### Crystals that contain tantalum: a search on Debye temperature

Which of 9 crystals that contain tantalum gives a Debye temperature of 495 K? We accept results within 10 K. Calculations use PET-OMat-S in UPET, one candidate at a time.

Earlier calculations cover the mean nearest-neighbour distance of each candidate. The values are collected in this table.

```
candidate	mean nearest-neighbour distance (Å)
TaVWC2 (R3m)	2.1213
HfTaW2Si4 (Pm)	2.5271
TiTaW2 (Cmm2)	2.7467
TaNbCr2N2 (P4mm)	2.0880
Ta2VC3 (P-3m1)	2.1757
Ta5NbB4 (P4/m)	2.2411
Ti2TaCo3 (Cm)	2.4787
HfTiTaAl9 (Fmm2)	2.7178
TaNbC (P-3m1)	2.1941
```

For crystals that contain tantalum, earlier results link mean nearest-neighbour distance and Debye temperature. As the mean nearest-neighbour distance rises, the Debye temperature usually falls. The choice follows that link.

1. For HfTaW2Si4, the first candidate, we get 387 K.
2. This is too low. So we pick a crystal with a smaller mean nearest-neighbour distance: Ta5NbB4, at 2.2411 Å. It gives 494 K.

This crystal meets the target of 495 K within the tolerance. We stop here, after two runs.